The aim is to establish, by PBE calculations in VASP, the share of P replaced by As at which the volume per atom of SnP (rock salt) equals 24.29 Å³ to within 0.10 Å³. Runs are limited to 0, 25, 50, 75 and 100 %, and no intermediate settings are available.

At 50 % the result is 23.23 Å³. That is too low. To establish the direction, a second run at 100 % was made, giving 24.51 Å³. The target lies between the results at 50 % and 100 %, so the next run was at 75 %, between them. It gives 23.88 Å³. No setting meets the tolerance. The target of 24.29 Å³ lies between the results for 75 % and 100 %, which are neighbouring settings, but neither is close enough. The nearer is 100 %, at 24.51 Å³. A straight line between the two results reaches the target at about 91 %.